At which thickness of a film with (11-20) faces does the minimum direct gap of Al2SbP (R3m) come to 1.93 eV, within 0.05 eV? Calculations with PBE, run in VASP 6.6.1, are used to settle this. Calculations are limited to a fixed set of settings, namely 4.1, 8.3, 12.4 and 16.6 Å.

Starting at 16.6 Å, the workflow obtains 0.96 eV.

With the starting setting at the edge of what is available and its result below the target, the search can only proceed in one direction. It moves to 12.4 Å, where the calculation returns 1.10 eV.

The value approached the target but did not reach it, so the next run is made further along, at 8.3 Å, giving 1.25 eV.

The direction of the last step was right but its size was too small, so 4.1 Å is tried next and gives 1.93 eV.

The target is met at 4.1 Å, with 1.93 eV, and the workflow finishes after four runs.